### How we picked a crystal by its band gap from crystals that contain fluorine

The question was which of 14 crystals that contain fluorine had a band gap of 5.36 eV, within 0.30 eV. We calculated the band gap one candidate at a time, with PBEsol in GPAW 26.7.0.

From earlier calculations we already had the formation energy of each candidate, listed below.

| candidate | formation energy (eV/atom) |
|---|---|
| Ba4I3ClF4 (I4mm) | −3.0661 |
| Ca2YTaF12 (C222) | −3.7004 |
| Tl2HgBiF6 (Fm-3m) | −1.6886 |
| BaZnF4 (R-3m) | −2.8776 |
| MgHfF6 (R-3) | −3.6926 |
| Na2YTe2F (Cmmm) | −1.6495 |
| HgPbF3 (R3c) | −1.6266 |
| K3MgCd2F9 (P-3m1) | −2.6910 |
| BaZn2F6 (P-3m1) | −2.6465 |
| RbYF4 (R-3m) | −3.7010 |
| Mg3ZnF8 (Pmmm) | −3.2137 |
| Rb2CuBiF6 (P4/mmm) | −2.1674 |
| Ba2CaF6 (P-3m1) | −3.8461 |
| Cs2RbAgF6 (Fm-3m) | −2.0875 |

For crystals that contain fluorine, earlier results suggested that when the formation energy was higher, the band gap was mostly smaller. That steered the choice.

1. We picked RbYF4 to start with, and it came out at 7.07 eV.
2. To bring the value down, the next pick had a higher formation energy. It was Ba4I3ClF4, whose formation energy was −3.0661 eV/atom, and the result was 4.05 eV.
3. We drew a straight line through the last two points, which hit the target at a formation energy of about −3.3415 eV/atom. The closest remaining candidate was Mg3ZnF8 (−3.2137 eV/atom), and it came out at 5.32 eV.

That result met the target, and we were done after three runs.